Goal: find the thickness of a film with (100) faces at which the mean nearest-neighbour distance of Ta3Ga2 (P4/mbm) reaches 2.574 Å, within 0.004 Å. Calculated with PET-OMAD-S in UPET. Settings are limited to 3.4, 6.8, 10.2 and 13.7 Å. Other values cannot be run.

First run at 6.8 Å: 2.598 Å. Too high. One run does not show which way to go. Second run at 13.7 Å: 2.574 Å. That is within the tolerance. We stop here.